This search covers 10 films with (110) faces. It seeks an electron affinity of 4.2 eV (tolerance 0.1 eV) and calculates it with PBE in Quantum ESPRESSO for one candidate at a time.

Candidates and their band gap, known from earlier calculations:

| candidate | crystal structure | film | band gap (eV) |
|---|---|---|---|
| CaSeO3(110) | Pnma | 10.3 Å | 4.125 |
| Mg2SO(110) | P4/mmm | 9.7 Å | 3.148 |
| Zn3SO2(110) | Cmc2_1 | 10.4 Å | 1.692 |
| NiPt3S4(110) | Pmmm | 9.0 Å | 0.245 |
| Cs2GeF6(110) | Fm-3m | 13.0 Å | 5.804 |
| GaP(110) | zinc blende | 15.6 Å | 1.174 |
| InN(110) | zinc blende | 16.1 Å | 0.245 |
| TaAlO4(110) | C2/m | 10.9 Å | 3.800 |
| Cs2PtBr4F2(110) | – | 8 Å, F at the surface | 1.721 |
| CdSe(110) | – | 13 Å, Se at the surface | 1.089 |

Guide for films with (110) faces, from earlier results: a larger band gap mostly comes with a smaller electron affinity. CaSeO3(110) is run first and yields 2.0 eV. Below the target. A smaller band gap is tried with CdSe(110) (1.089 eV), which gives 4.6 eV. Joining the last two results by a straight line points to a band gap of about 1.556 eV. Among the rest, Zn3SO2(110), at 1.692 eV, is closest. Its result is 4.7 eV. This runs against the rule of thumb: Zn3SO2(110) lands further from the target. Band gap is not the only factor. Since the result lies above the target, I pick Mg2SO(110), whose band gap is larger at 3.148 eV. It gives 2.4 eV. On a straight line through the last two points, the target lies near a band gap of 2.009 eV. Cs2PtBr4F2(110) (1.721 eV) is nearest and yields 4.1 eV. This is the crystal the search was for, and no further candidate is checked.